# Picking a crystal by its minimum direct gap from crystals of space group I-4

To find which of 11 crystals of space group I-4 has a minimum direct gap of 1.001 eV, within 0.100 eV, we run r2SCAN calculations in VASP 6.6.1 on one candidate at a time.

From earlier calculations we already know the volume per atom for each candidate:

| candidate | volume per atom (Å³) |
|---|---|
| In2HgSe4 | 29.45 |
| ZnAgSbO4 | 16.18 |
| KLaZrTiO6 | 12.88 |
| AlGaIn2N4 | 13.04 |
| Hf2TaAlO8 | 10.42 |
| HfSi5N8 | 10.43 |
| SiGeS4 | 23.20 |
| LuHf2TaO8 | 11.33 |
| AlIn2AsN4 | 14.14 |
| Na2HgI4 | 43.93 |
| In4SeC2S | 21.42 |

In earlier results for crystals of space group I-4, the minimum direct gap mostly falls as the volume per atom rises, so a larger volume per atom points to a smaller minimum direct gap. This guides our choice.

Candidate one is HfSi5N8, and its minimum direct gap is 4.037 eV. To come down, we choose In2HgSe4, whose volume per atom is larger, at 29.45 Å³. Its result is 1.040 eV. That matches 1.001 eV closely enough, and we have found our crystal.